# A wanted maximum zone-centre phonon frequency without LO shift sought among crystals of four elements

Which of 16 crystals of four elements has a maximum zone-centre phonon frequency without LO shift of 384.9 cm⁻¹, within 30.0 cm⁻¹, is determined with PBE in VASP, the maximum zone-centre phonon frequency without LO shift being calculated for one candidate at a time.

For every candidate, the mean atomic mass is already available, as listed below.

| candidate | mean atomic mass (u) |
|---|---|
| AlGaIn2Sb4 (P-42m) | 101.67 |
| AlBBiAs (P3m1) | 80.42 |
| Mg3Zn2CdTe6 (P3m1) | 90.14 |
| TiCoPtMo (F-43m) | 99.46 |
| HfTl2As2S6 (P-3) | 84.50 |
| NaLiNb2O6 (R3) | 31.17 |
| RbPb2PBr2 (P-6m2) | 115.11 |
| CsGeI2Cl (Pmmm) | 98.96 |
| La2MgTiO6 (R-3) | 44.60 |
| Zr2NiPtSi4 (Pm) | 68.57 |
| CdPbSeS (R3m) | 107.66 |
| Cs2GaAgCl6 (P-3m1) | 65.61 |
| LaTaSi2O8 (I-4m2) | 42.00 |
| ZrIn2S2N2 (P-6m2) | 59.00 |
| SnPbSeS (R3m) | 109.24 |
| Ba2HfTiO6 (Fm-3m) | 59.70 |

The choice is guided by earlier results for crystals of four elements, in which those with a higher mean atomic mass mostly have a lower maximum zone-centre phonon frequency without LO shift.

The first candidate is CsGeI2Cl, for which a maximum zone-centre phonon frequency without LO shift of 136.7 cm⁻¹ is obtained.

The value lies below the target. The next candidate, AlBBiAs, has a lower mean atomic mass (80.42 u) and yields 570.5 cm⁻¹.

A mean atomic mass of about 88.35 u is estimated for the target by a straight line through the last two points. Mg3Zn2CdTe6, with 90.14 u, comes nearest and yields 273.7 cm⁻¹.

With a straight line through the last two results, the target is placed at a mean atomic mass of about 86.50 u. Of the candidates left, HfTl2As2S6 is nearest, at 84.50 u, and the result is 360.6 cm⁻¹.

The target is met by this crystal, so no further candidates are examined.